We screen 8 films that contain gallium for an ionisation energy of 5.92 eV, within 0.04 eV, calculating one candidate after another with HSE06@PBE in GPAW. The underlying structures come from a prior relaxation with PBE.

Each candidate's band gap, as obtained in earlier calculations, is given in the table.

| candidate | crystal structure | film | band gap (eV) |
|---|---|---|---|
| Al2GaIn2P5(010) | Cm | 8.0 Å | 2.1 |
| Al3Ga3Sb3As2P(10-10) | P31m | 6.3 Å | 0.9 |
| GaP(11-20) | wurtzite | 3.9 Å | 2.8 |
| Ga2InAsP2(100) | Imm2 | 6.1 Å | 1.1 |
| GaBP2(11-20) | P3m1 | 5.3 Å | 0.8 |
| Ga2InN3(010) | Imm2 | 5.0 Å | 1.9 |
| GaAlP2(010) | Pmc2_1 | 20.2 Å | 2.1 |
| Ga3AlN4(11-20) | P3m1 | 8.0 Å | 3.0 |

The choice is guided by earlier results for films that contain gallium: where the band gap is larger, the ionisation energy is mostly higher as well.

The first candidate is GaP(11-20), with an ionisation energy of 6.28 eV.

The value is above the target. A candidate with a smaller band gap, Al2GaIn2P5(010) at 2.1 eV, gives 5.93 eV.

This crystal satisfies the target within tolerance and is the one sought.